This section searches for the strain along [11-20] under uniaxial stress at which TiSn3SeS7 (P3m1) has a density of 4.40 g/cm³, within 0.01 g/cm³. The runs use rev-vdW-DF2 in VASP. The data set covers -4.5, -3, -1.5 and 0 % and no intermediate settings.

The first run, at 0 %, gives 4.33 g/cm³. It is known that stretching a crystal usually lowers its density. With the current value too low, the next setting is −1.5 %, and it gives 4.36 g/cm³. A linear estimate from the previous two runs gives about −3.5 %. Next comes −3 %, the nearest available setting, with 4.40 g/cm³. Since this lies within the tolerance of the target, no further runs are needed.